### The lattice parameter a of AlN (wurtzite) as a function of share of Al replaced by In

In this example, runs with PBE+D3(BJ) in CP2K are made at different settings of share of Al replaced by In until the lattice parameter a of AlN (wurtzite) lies within 0.02 Å of 3.21 Å. For this question, the available settings are 0, 25, 50, 75 and 100 % only.

At 0 %, the starting point, the result is 3.11 Å.

An extreme setting was used first, and the value it produced is below the target. Because no setting lies further out, the search proceeds inward to 50 %, which gives 3.32 Å.

The last two results, joined by a straight line, meet the target at about 24 %. At 25 %, the available setting closest to this, the result is 3.21 Å.

This is within the tolerance, so the search ends.